Pressure and the density of Si3Ge4Pb2C (R3m)

At which pressure does the density of Si3Ge4Pb2C (R3m) reach 6.347 g/cm³, within 0.020 g/cm³? We answer this with PBEsol calculations in VASP 6.6.1. Settings available for runs: 0, 1.5, 3 and 4.5 GPa. Intermediate values are not covered.

At 0 GPa, the calculation gives 5.951 g/cm³. The current result is too low, and pressure raises the density. The search therefore moves to 3 GPa and obtains 6.218 g/cm³. A straight line through the last two runs reaches the target at about 4.4 GPa. The nearest available setting is 4.5 GPa, which gives 6.340 g/cm³. The result lies within the tolerance, and the search ends after three runs.